We look among 11 crystals of space group R-3m for one whose Debye temperature is 422 K, to within 10 K. Each candidate is calculated separately with PET-MAD-S 1.6 in UPET 0.3.1. From earlier calculations, the volume per atom of each candidate is already known:

```
candidate  volume per atom (Å³)
LiAu4                     16.85
InSb                      28.08
Cd2NF                     14.37
CaGa2Sb2                  28.03
Sr2NF                     19.06
MoGeO2                    11.71
PtSn3S8                   22.99
Zr2Nb3N5                  11.34
LiSbTe2                   28.28
Li4AgBr5                  21.28
ZrNb3N4                   11.13
```

Earlier results for crystals of space group R-3m show that those with a larger volume per atom mostly have a lower Debye temperature. That guides the choice here.

The first run, for Li4AgBr5, gives 244 K. Too low. So next a crystal with a smaller volume per atom: ZrNb3N4, whose volume per atom is 11.13 Å³. It gives 495 K. A straight line through the last two results puts the target at a volume per atom of about 14.08 Å³. Of the candidates left, Cd2NF comes nearest, at 14.37 Å³, and gives 261 K. A linear estimate puts the required volume per atom at about 12.14 Å³. Among the remaining crystals MoGeO2, at 11.71 Å³, is nearest. Its result is 428 K. This crystal meets the condition, and the search ends here.